For La4BiSb3 (Pm-3m), we look for the strain along [001] under uniaxial stress at which the density comes to 6.620 g/cm³, within 0.008 g/cm³. Each run is a calculation with r2SCAN in the unnamed code. Calculations are available only at the following settings: -2.25, -1.5, -0.75 and 0 %.

Our starting point is -1.5 %, which gives 6.645 g/cm³. The value so far is too high. Since stretching a crystal usually lowers its density, the next setting should lie on the side this indicates, so we try -0.75 %. It gives 6.606 g/cm³. No available setting meets the target. The neighbouring settings -1.5 % and -0.75 % give results on either side of 6.620 g/cm³, yet both fall outside the tolerance. The nearest is -0.75 %, with 6.606 g/cm³, and linear interpolation between the two places the target at about -1.02 %.